Calculations with PET-OMAD-S in UPET are used to find, among 12 crystals that contain aluminium, one whose bulk modulus is 212.2 GPa within 8.0 GPa. Candidates are taken one at a time.

Values of the formation energy for all candidates, obtained in earlier calculations, are collected in the table below.

```
candidate   structure  formation energy (eV/atom)
Al4AsP3            Pm                      -0.259
YSc2Al3N6        P3m1                      -1.562
GaAlN2           R-3m                      -0.767
Al4CuIr          R-3m                      -0.400
Y2Sc3AlN6          Cm                      -1.755
Al4CuIr          Pmmn                      -0.393
Al2PN             R3m                      -0.694
AlGa3Bi4          R3m                       0.072
AlIn5As2N4         Cm                      -0.065
AlIn2SbAs2       P3m1                      -0.176
AlW6             Fmmm                       0.015
Zn2Al5Cu3          Cm                      -0.080
```

The choice is guided by earlier results for crystals that contain aluminium: within that group, those with a higher formation energy mostly show a lower bulk modulus.

The search starts with AlIn2SbAs2, which gives 51.1 GPa. That falls short, so the next candidate is YSc2Al3N6, with a lower formation energy of -1.562 eV/atom. The calculation gives 211.4 GPa. The search therefore ends here, after two runs, with this crystal as the answer.